The aim is to identify, among 14 crystals of space group Fddd, one with a formation energy of -1.162 eV/atom within 0.050 eV/atom. The candidates are calculated one after the other with r2SCAN in VASP 6.6.1.

For each candidate, the volume per atom has already been calculated. The values are given below.

<table>
<tr><th>candidate</th><th>volume per atom (Å³)</th></tr>
<tr><td>Rb2TaAgS4</td><td>30.2</td></tr>
<tr><td>Co2B</td><td>8.6</td></tr>
<tr><td>Mg2Cu</td><td>17.7</td></tr>
<tr><td>Cs2TaAgS4</td><td>33.3</td></tr>
<tr><td>K2NbAgS4</td><td>27.9</td></tr>
<tr><td>ZrSi2</td><td>16.6</td></tr>
<tr><td>Rb2Pd3Se4</td><td>27.4</td></tr>
<tr><td>SnO2</td><td>23.0</td></tr>
<tr><td>K2LiVS4</td><td>25.9</td></tr>
<tr><td>K2TaAgS4</td><td>28.1</td></tr>
<tr><td>Ag2SeO4</td><td>14.7</td></tr>
<tr><td>Rb2LiVS4</td><td>28.2</td></tr>
<tr><td>VPdPt</td><td>14.3</td></tr>
<tr><td>Cs2LiVS4</td><td>31.3</td></tr>
</table>

For crystals of space group Fddd, a larger volume per atom has mostly been found to go with a lower formation energy in earlier results, and the choice of the next candidate is guided accordingly. The first candidate is Cs2TaAgS4, for which a formation energy of -1.277 eV/atom is obtained. A crystal with a smaller volume per atom is needed because the last value is too low. The choice falls on Cs2LiVS4 (volume per atom 31.3 Å³), which gives -1.434 eV/atom. The calculation for Cs2LiVS4 leads away from the target, contrary to the rule of thumb. Other factors besides the volume per atom must be involved, and the search is resumed. A crystal with a smaller volume per atom is needed because the last value is too low. The choice falls on Rb2Pd3Se4 (volume per atom 27.4 Å³), which gives -0.838 eV/atom. A straight line through the last two points meets the target at a volume per atom of about 29.5 Å³. The candidate nearest to this among those left is Rb2TaAgS4 (30.2 Å³), which gives -1.238 eV/atom. A straight line through the last two results places the target at a volume per atom of about 29.7 Å³. Of the candidates left, Rb2LiVS4 comes nearest, with 28.2 Å³, and it gives -1.400 eV/atom. Against the expectation from the rule of thumb, the value for Rb2LiVS4 lies further from the target. It follows that the volume per atom is not all that matters, and further candidates are examined. Since the value falls short of the target, a candidate with a smaller volume per atom is chosen, namely K2NbAgS4 (27.9 Å³). The calculation yields -1.192 eV/atom. Since this value lies within the tolerance, the crystal is identified as the one that was sought, six runs having been made in all.